Which biaxial strain in the (0001) plane gives ZnCO3 (R-3c) a density of 4.184 g/cm³? We accept results within 0.006 g/cm³. The calculations use MACE with MACE-MPA-0. The available settings are -0.8, 0, +0.8 and +1.6 %. Runs at any other setting are not possible.

The first setting is -0.8 %. It gives 4.256 g/cm³. With the value too high, and knowing that stretching a crystal usually lowers its density, we choose 0 %. This run gives 4.218 g/cm³. A straight line through the last two runs reaches the target at about +0.72 %. The nearest available setting is +0.8 %. It gives 4.181 g/cm³. This meets the target. At +0.8 %, the value is 4.181 g/cm³. The search took three runs.